Searching bismuth-doped crystals for a wanted substitution energy

The task is to find, among 11 bismuth-doped crystals, a crystal with a substitution energy of 3.260 eV within 0.300 eV. We calculate one candidate after another with PET-MAD-S 1.6, using UPET.

The table below lists the change in volume per atom for each candidate, taken from earlier calculations.

```
candidate     crystal structure                                                                defect  change in volume (%)
WSiGe                      I4mm                                            Bi-doped, cell of 27 atoms                  3.29
Sn4Pb2Te3Se3               P2/m                                            Bi-doped, cell of 24 atoms                  0.12
Ge2Sb2Te5                    Cm                                            Bi-doped, cell of 36 atoms                  0.64
AuPdSn8                    C222                                            Bi-doped, cell of 30 atoms                  0.79
Pb5TeSeS3                   R3m                                            Bi-doped, cell of 40 atoms                 -0.07
ZrHfN2                    P-3m1                                            Bi-doped, cell of 32 atoms                  2.68
AlGa2As3                   Imm2  Bi-doped, +0.75% biaxial strain in the (001) plane, cell of 30 atoms                  1.46
CdPbS2                     R-3m                                            Bi-doped, cell of 28 atoms                 -0.34
TaNb2CN2                   P3m1                                            Bi-doped, cell of 24 atoms                  3.52
Si5Ge3                      R3m                                            Bi-doped, cell of 32 atoms                  2.31
Co2CuS4                  spinel                                            Bi-doped, cell of 28 atoms                  5.90
```

Among bismuth-doped crystals, a larger change in volume per atom mostly goes with a higher substitution energy, according to earlier results. This guides which candidate I pick next. For the first candidate, Bi-doped TaNb2CN2, we obtain 6.885 eV. To bring the result down, we look for a crystal with a smaller change in volume per atom. Bi-doped Ge2Sb2Te5, at 0.64 %, gives -0.267 eV. The last two results suggest, by a straight line, a change in volume per atom of about 2.06 % for the target. Among the candidates left, Bi-doped Si5Ge3 (2.31 %) is nearest, and its result is 1.540 eV. A straight line through the last two results places the target at a change in volume per atom of about 3.90 %. Of the remaining candidates, Bi-doped WSiGe comes closest (3.29 %), and it gives 3.276 eV. This matches 3.260 eV within the tolerance, so the search ends here after four runs.